Among 13 films that contain hafnium, a crystal with a density of states near the Fermi level of 0.701 states/eV per atom ± 0.030 states/eV per atom is sought. Candidates are calculated one by one with PBEsol in GPAW. Values of the mean nearest-neighbour distance from earlier calculations are given for each candidate in the table below.

| candidate | crystal structure | film | mean nearest-neighbour distance (Å) |
|---|---|---|---|
| Hf2Si3Ge(100) | C2 | 4.4 Å | 2.51 |
| HfCu(110) | CsCl type | 9.0 Å | 2.65 |
| HfSi(001) | Pnma | 13.0 Å | 2.55 |
| Hf4ZnAu(100) | C2/m | 11.4 Å | 2.86 |
| Hf2Ge(101) | I4/mcm | 4.1 Å | 2.77 |
| HfSi2(100) | Fddd | 6.3 Å | 2.56 |
| HfWC(11-20) | P3m1 | 4.6 Å | 2.09 |
| ScHfSi(11-20) | P6_3/mmc | 4.7 Å | 2.83 |
| HfTiC2(110) | P4/mmm | 8.9 Å | 2.17 |
| Hf4CdAu(110) | – | 9 Å, Cd at the surface | 2.87 |
| Hf3W2C5(001) | – | 12 Å, W at the surface | 2.16 |
| Hf3Co2Ge3(001) | Cmcm | 13.2 Å | 2.49 |
| HfNi(001) | – | 8 Å, Hf at the surface | 2.55 |

For films that contain hafnium, earlier results indicate that the density of states near the Fermi level is mostly higher when the mean nearest-neighbour distance is larger. This is used to select candidates.

The first candidate is HfCu(110). Its density of states near the Fermi level comes out as 1.223 states/eV per atom.

The value is above the target. The next candidate, HfTiC2(110), has a smaller mean nearest-neighbour distance (2.17 Å) and gives 0.176 states/eV per atom.

Linear estimate from the last two points: target at a mean nearest-neighbour distance of about 2.41 Å. Closest remaining candidate: Hf3Co2Ge3(001), at 2.49 Å. Result: 0.718 states/eV per atom.

With a deviation from 0.701 states/eV per atom inside the tolerance, this crystal is the one sought.